**Tuning the change in volume per atom of Ge3Te2Se (C2/m) by pressure**

For Ge3Te2Se (C2/m), the question is which pressure gives a change in volume per atom of -6.7 % within 0.2 %. Each run is a PET-OMat-S calculation in UPET 0.3.1. The entries for this crystal cover 1, 2, 3 and 4 GPa and no other settings.

Starting at 2 GPa, the run gives -3.7 %. This is too high, and one run does not show which way to go, so a second run is made at 3 GPa. It gives -5.2 %.

A linear estimate through the last two points gives about 4.0 GPa, so the next run is at 4 GPa. It yields -6.7 %. The result lies within the tolerance, and the search stops here.